**Search over pressure for a target lattice parameter c in Ga4SbN3 (P3m1)**

We search for the pressure at which the lattice parameter c of Ga4SbN3 (P3m1) reaches 13.591 Å within 0.010 Å, computing each run with LDA in CP2K. The setup permits runs at 0, 0.5, 1 and 2 GPa. No intermediate or further settings enter the calculation.

We begin with a run at 0 GPa. It gives 13.793 Å.

The current value is too high. Since pressure usually shortens the lattice parameters, the search moves to 1 GPa, which gives 13.675 Å.

The last two runs define a line that meets the target at roughly 1.71 GPa. We take the nearest setting, 2 GPa, and get 13.594 Å.

With this result inside the tolerance around the target of 13.591 Å, the search concludes after three runs.

All runs from this protocol appear below, in the order we carry them out.

```
pressure (GPa)   c (Å)
0               13.793
1               13.675
2               13.594
```